Here we search among crystals. There are 12 crystals of two elements to choose from. We want a density of 3.94 g/cm³ (within 0.30 g/cm³). Each calculation uses VASP 6.6.1 with PBE and covers one candidate. Each candidate's mean atomic mass is known in advance. The table gives it:

| candidate | structure | mean atomic mass (u) |
|---|---|---|
| B3As2 | P6/mmm | 36 |
| Zr3Al | Im-3m | 75 |
| ZnSe3 | Fm-3m | 76 |
| Zn2Ga | I4/mmm | 67 |
| ScPt | CsCl type | 120 |
| Be2Ge | antifluorite | 30 |
| Zn3Cl | Cu3Au type | 58 |
| Ir3O | Im-3m | 148 |
| HfC4 | I4/mmm | 45 |
| Ba4Te3 | Pm-3m | 133 |
| Si3Br | Fd-3m | 41 |
| BiSb | WC type | 165 |

In earlier results for crystals of two elements, mean atomic mass and density mostly rise together. So we pick candidates by their mean atomic mass.

1. First up: Zn3Cl. We get a density of 4.81 g/cm³.
2. Too high, so the next pick has a lower mean atomic mass. That is HfC4, at 45 u, and it comes out at 7.03 g/cm³.
3. With HfC4, we got further from the target, not closer. The rule of thumb failed here. Other factors matter besides the mean atomic mass. The search continues. Since the value exceeds the target, the next candidate should have a lower mean atomic mass. This is Be2Ge, at 30 u, which yields 3.88 g/cm³.

This crystal meets the target, 3.94 g/cm³, and we stop after three runs.